Mean nearest-neighbour distance of BeO (wurtzite) as a function of strain along [0001] under uniaxial stress

This section determines the strain along [0001] under uniaxial stress at which the mean nearest-neighbour distance of BeO (wurtzite) reaches 1.6313 Å, within 0.0010 Å, using SevenNet-l3i5 calculations in SevenNet. Runs can be carried out at -3, -1.5, 0, +1.5 and +3 %, and at no other setting.

The opening run is made at -1.5 % and gives 1.6455 Å.

The value obtained so far is too high. Since stretching a crystal usually moves its atoms apart, the next run uses -3 %, which gives 1.6307 Å.

This satisfies the tolerance, which concludes the search.